## Selecting one of the crystals of space group R-3m by its density

Among 10 crystals of space group R-3m, I searched for one whose density equals 10.4 g/cm³ to within 0.3 g/cm³, using PBEsol calculations in VASP 6.6.1, one candidate at a time.

Each candidate's mean atomic mass is known in advance, as shown in the table below.

| candidate | mean atomic mass (u) |
|---|---|
| AlRuN2 | 39.0 |
| CaPbCl4 | 64.8 |
| Al6C3N2 | 20.5 |
| AgIr | 150.0 |
| Zn2AlGa3O8 | 35.4 |
| NaScS2 | 33.0 |
| ZnPb3Te4 | 149.7 |
| Zn6AsP3 | 56.0 |
| Cs4HfSnCl12 | 69.7 |
| K3Ag3As2 | 73.8 |

I picked the next candidate using a trend seen in earlier results for crystals of space group R-3m, where those with a higher mean atomic mass mostly also have a higher density.

For the first candidate, Cs4HfSnCl12, the calculation gives 3.8 g/cm³.

Since the result falls short of the target, the next candidate has a higher mean atomic mass. I took AgIr (150.0 u) and obtained 16.5 g/cm³.

The value is above the target. Moving to a lower mean atomic mass, I calculated K3Ag3As2, whose mean atomic mass is 73.8 u, and found 4.6 g/cm³.

Because this is too low, I picked ZnPb3Te4 next, with a higher mean atomic mass (149.7 u). The calculation yields 8.2 g/cm³.

I stopped the search at this point. The results and the search rule put the wanted mean atomic mass between 149.7 u and 150.0 u, but no untried candidate lies in this interval. Of the crystals I computed, ZnPb3Te4 came closest, at 8.2 g/cm³.